Finding the thickness of a hydrogen-capped film with (001) faces that gives Si (diamond) the wanted band gap

For Si (diamond), we search for the thickness of a hydrogen-capped film with (001) faces that gives a band gap of 1.69 eV within 0.07 eV, calculating each setting with GLLB-SC in GPAW 26.7.0. The structures used here were not relaxed with the same method: they had been relaxed with PBE beforehand. Keep in mind that calculations are available only at 5.5, 8.2, 10.9 and 13.7 Å, so the answer has to be one of these settings.

The first run, at 5.5 Å, gives 3.21 eV.

Result of the first run, at an extreme setting: too high. Settings on one side are therefore excluded, and 8.2 Å is run next. It gives 2.42 eV.

Since the last step helped but did not reach the target, we push on to 13.7 Å and get 1.72 eV.

This is within the tolerance, so the search stops here.

All runs discussed so far are collected below in the order in which they were made.

| thickness (Å) | band gap (eV) |
|---|---|
| 5.5 | 3.21 |
| 8.2 | 2.42 |
| 13.7 | 1.72 |